Among 10 crystals of space group Cmmm, I looked for one with a formation energy of −0.4685 eV/atom (within 0.0900 eV/atom), calculating candidates one by one with PBE in CP2K 2026.2.

The table below gives the mean nearest-neighbour distance of the candidates, taken from earlier calculations.

```
candidate      mean nearest-neighbour distance (Å)
TiSnS4                                      2.4537
Hf4CN3                                      2.2671
Al4CuRh                                     2.5420
NaAsF4                                      2.1048
HfSnS4                                      2.5260
Sr3Hf2SnO9                                  2.2295
ZrSnS4                                      2.5412
Hf4TiTaNb2Si8                               2.6329
BiSbN2Cl2                                   2.3816
NbMo3                                       2.7283
```

Among crystals of space group Cmmm, a larger mean nearest-neighbour distance has generally gone together with a higher formation energy in earlier results. The selection here is guided accordingly.

1. The calculation for ZrSnS4, the first candidate, gives −0.8321 eV/atom.
2. Too low, so Hf4TiTaNb2Si8 was next, as its mean nearest-neighbour distance of 2.6329 Å is larger. The result was −0.4189 eV/atom.

This crystal is accordingly the one that was being looked for, and no further candidates need to be examined.